### Screening films with (010) faces that contain silicon for a desired work function

The question considered here is which of 10 films with (010) faces that contain silicon reaches a work function of 4.81 eV to within 0.03 eV. Calculations in VASP with PBEsol address it, candidate by candidate.

Values of the mean nearest-neighbour distance, obtained in earlier calculations, are available for all candidates and are given below.

<table>
<tr><th>candidate</th><th>crystal structure</th><th>film</th><th>mean nearest-neighbour distance (Å)</th></tr>
<tr><td>TiIrSi2(010)</td><td>P2_1/m</td><td>8.0 Å</td><td>2.41</td></tr>
<tr><td>SrHfRu4Si4(010)</td><td>C2/m</td><td>8.3 Å</td><td>2.46</td></tr>
<tr><td>TiSi(010)</td><td>Pnma</td><td>5.4 Å</td><td>2.43</td></tr>
<tr><td>Pt2SiGe(010)</td><td>P2_1/m</td><td>5.5 Å</td><td>2.40</td></tr>
<tr><td>TiSiGe(010)</td><td>C2/c</td><td>8.4 Å</td><td>2.54</td></tr>
<tr><td>VWSi4(010)</td><td>Cmmm</td><td>7.8 Å</td><td>2.50</td></tr>
<tr><td>PdPtSi2(010)</td><td>Pmc2_1</td><td>12.0 Å</td><td>2.40</td></tr>
<tr><td>HfSi(010)</td><td>Pnma</td><td>9.4 Å</td><td>2.53</td></tr>
<tr><td>ZrTiSi2(010)</td><td>P2_1/m</td><td>3.7 Å</td><td>2.52</td></tr>
<tr><td>Si4GeC(010)</td><td>Imm2</td><td>7.2 Å</td><td>2.12</td></tr>
</table>

In selecting candidates, use is made of the observation, based on earlier results for films with (010) faces that contain silicon, that a larger mean nearest-neighbour distance is mostly associated with a smaller work function.

The calculation for SrHfRu4Si4(010), taken first, gives 4.29 eV. This value is too low, so a crystal with a smaller mean nearest-neighbour distance is considered next: Pt2SiGe(010), whose mean nearest-neighbour distance is 2.40 Å. It gives 4.83 eV. This crystal is therefore the one that was sought, and the search ends after two runs.